It was to be determined which of 8 crystals of space group I4mm has a formation energy of −1.13 eV/atom within 0.05 eV/atom. Candidates were calculated one after the other using SIESTA at the revPBE level. The mean nearest-neighbour distance of each candidate is known from earlier calculations and is listed below.

| candidate | mean nearest-neighbour distance (Å) |
|---|---|
| YScInN3 | 2.294 |
| SrTaZnO4 | 2.046 |
| TiWO5 | 1.868 |
| YScGaN3 | 2.169 |
| YScAlN3 | 2.080 |
| WSnO5 | 1.881 |
| HfWO5 | 1.886 |
| ZrWO5 | 1.891 |

The selection is guided by earlier results for crystals of space group I4mm, in which a larger mean nearest-neighbour distance mostly went with a higher formation energy.

The first candidate was TiWO5, for which a formation energy of −2.31 eV/atom was obtained. Since the last result was too low, a candidate with a larger mean nearest-neighbour distance was taken. For YScGaN3 (2.169 Å), −1.17 eV/atom was obtained. This crystal meets the tolerance and is recorded as the result of the search, which required two runs.